Which of these 11 crystals of space group P4/m has an elastic constant C13 of 34.73 GPa, within 5.00 GPa? The elastic constant C13 is calculated with MACE-MPA-0 in MACE, one candidate at a time. From earlier calculations, the candidates have the following values of mean nearest-neighbour distance:

```
candidate  mean nearest-neighbour distance (Å)
Ti4NbRu5                                  2.66
Li2TaNbO6                                 2.07
CaMnB4C4                                  1.75
Co4PdPt5                                  2.60
Li2BiSbO6                                 2.09
Fe5NiRh4                                  2.55
Sr2HfNbO6                                 2.19
Li2ZrWO6                                  2.05
Sr2ZrNbO6                                 2.18
CaHfB4C4                                  1.73
Sr2HfTiO6                                 2.13
```

For crystals of space group P4/m, earlier results point to a rule: a larger mean nearest-neighbour distance usually means a higher elastic constant C13. That guides the choice of candidates.

The search begins with Li2BiSbO6, at 48.62 GPa.

Too high. We move to a smaller mean nearest-neighbour distance and try Li2TaNbO6 (2.07 Å), which gives 57.44 GPa.

Li2TaNbO6 didn't behave as the rule of thumb suggests, and the result drifted from the target. Other factors besides the mean nearest-neighbour distance matter here, and we keep going. Since that is too high, we pick Li2ZrWO6, whose mean nearest-neighbour distance is smaller at 2.05 Å. Its result is 49.07 GPa.

That is too high, so next comes a crystal with a smaller mean nearest-neighbour distance: CaMnB4C4, at 1.75 Å. It gives 33.76 GPa.

So this is the crystal we were looking for.